## Finding the pressure that gives Cs4Ge3S3 (Fmm2) a set density

We want the pressure at which the density of Cs4Ge3S3 (Fmm2) reaches 3.91 g/cm³, within 0.02 g/cm³. r2SCAN calculations in GPAW answer this. Our data set gives results at 0, 0.5, 1 and 1.5 GPa only.

The first run, at 1.5 GPa, gives 4.11 g/cm³. Physics points the way here: pressure raises the density. With the value too high, we pick 1 GPa. The result is 4.02 g/cm³. The linear estimate from the last two runs is about 0.39 GPa. The nearest setting we can use is 0.5 GPa. The result is 3.92 g/cm³. This lies within the tolerance of the target, so the search ends.

The table below gives the runs in the sequence they were made.

| pressure (GPa) | density (g/cm³) |
|---|---|
| 1.5 | 4.11 |
| 1 | 4.02 |
| 0.5 | 3.92 |